In this example we had 8 crystals of three elements and wanted to find one with a Young's modulus of 427.33 GPa, within 8.00 GPa. We calculated the Young's modulus with SevenNet-l3i5 in SevenNet, one candidate at a time. Before starting, we collected the volume per atom of every candidate from earlier calculations, as shown in the following table.

```
candidate  structure  volume per atom (Å³)
Ce2CuO4       I4/mmm                  13.5
RuPbO4          Cmmm                  13.0
AlCoCu2         Cmmm                  12.2
ZnSnAs2        P-4m2                  26.4
SrTiO3           R3m                  12.4
HfTiO2           P-6                  11.2
Ni2PI         Pmn2_1                  18.2
WMo2C3         P-6m2                  10.5
```

We used a trend seen in earlier results for crystals of three elements: those with a larger volume per atom mostly had a lower Young's modulus. This guided which candidate we picked.

We began with ZnSnAs2 and obtained a Young's modulus of 51.13 GPa. The last value was too low, so we looked for a smaller volume per atom. With 10.5 Å³, WMo2C3 fit, and it gave 431.27 GPa. Its result fell within the tolerance of the target, and we ended the search after two runs.